The search concerned 9 crystals that contain niobium. An effective electron mass of 0.98 mₑ, with a tolerance of 0.06 mₑ, was to be found, and the candidates were calculated one at a time at the PBEsol level with SIESTA 5.4.2. The geometries used were obtained from a preceding relaxation with HSE06. From earlier calculations, the following values of band gap are available for the candidates.

| candidate | band gap (eV) |
|---|---|
| NbBiO4 (I4_1/a) | 2.872 |
| LuNbO4 (I4_1/a) | 3.744 |
| Nb4Co4Si3Ge (P-43m) | 0.816 |
| K2TaNbO6 (R3m) | 2.086 |
| ScNbO4 (I4_1/a) | 3.359 |
| KNbO3 (R3m) | 2.323 |
| Nb4Co4SiGe3 (P-43m) | 1.010 |
| BaSrScNbO6 (R3) | 2.836 |
| NbTlO4 (P2/c) | 2.173 |

The selection is guided by earlier results for crystals that contain niobium, in which a larger band gap mostly went with a larger effective electron mass.

K2TaNbO6 was calculated first, yielding an effective electron mass of 0.54 mₑ.

The value falls short of the target. Accordingly, BaSrScNbO6, whose band gap is larger at 2.836 eV, was calculated next and yielded 0.64 mₑ.

Since the last result was too low, a candidate with a larger band gap was taken. For ScNbO4 (3.359 eV), 1.71 mₑ was obtained.

Drawing a straight line through the previous two results pointed to a band gap of about 3.002 eV. Among those left, NbBiO4 (2.872 eV) was closest. Its result was 0.94 mₑ.

The target of 0.98 mₑ is thus met within the tolerance, and the search is concluded after four runs.